Choosing the biaxial strain in the (0001) plane for a wanted density of Mg (hcp)

Aim: find the biaxial strain in the (0001) plane at which Mg (hcp) has a density of 1.78 g/cm³, within 0.01 g/cm³, using MEAM in LAMMPS 22 Jul 2025. The only available settings are -3, -1.5, 0, +1.5 and +3 %.

First run at 0 %: 1.74 g/cm³.

Because stretching a crystal usually lowers its density, a value that is too low points to -3 % as the next setting. It gives 1.82 g/cm³.

The linear estimate from the last two runs is about -1.5 %, so the next run is at -1.5 %, the nearest setting: 1.78 g/cm³.

That is close enough to the target of 1.78 g/cm³, and the search stops after three runs.